# Crystals that contain zinc screened by bulk modulus

The aim was to find which of 14 crystals that contain zinc had a bulk modulus of 224 GPa, within 5 GPa. The bulk modulus was calculated with SevenNet-0 in SevenNet, one candidate at a time. Values of the mean nearest-neighbour distance, taken from earlier calculations, were available for all candidates and are listed below.

| candidate | structure | mean nearest-neighbour distance (Å) |
|---|---|---|
| MgHf2ZnO6 | R3 | 2.05 |
| Zn5HgO6 | P3m1 | 2.02 |
| CaZn6CdS8 | P-42m | 2.41 |
| MgZnCu2O4 | P3m1 | 1.97 |
| Zn4CdO5 | R3m | 2.01 |
| Li2Zn3Te4 | P-43m | 2.71 |
| ScZn4InO7 | P6_3/mmc | 2.01 |
| Li4Mg2ZnCdAg8 | P2/m | 2.77 |
| ZnAl3FeNi3 | P4mm | 2.47 |
| Sc4ZnCdO8 | F-43m | 2.11 |
| Mg2ZnCdO4 | R-3m | 2.18 |
| Zr6ZnPd | Pm-3 | 2.83 |
| MgZnS2 | P4/mmm | 2.58 |
| HfZn2SiO6 | R3 | 1.88 |

Earlier results for crystals that contain zinc had shown that those with a larger mean nearest-neighbour distance mostly had a lower bulk modulus. This guided the choice of candidates.

The first candidate was MgZnCu2O4, with a bulk modulus of 119 GPa.

This was too low, so a crystal with a smaller mean nearest-neighbour distance came next: HfZn2SiO6, with 1.88 Å. It gave 224 GPa.

The result matched the target of 224 GPa within the tolerance, so this crystal was the one sought.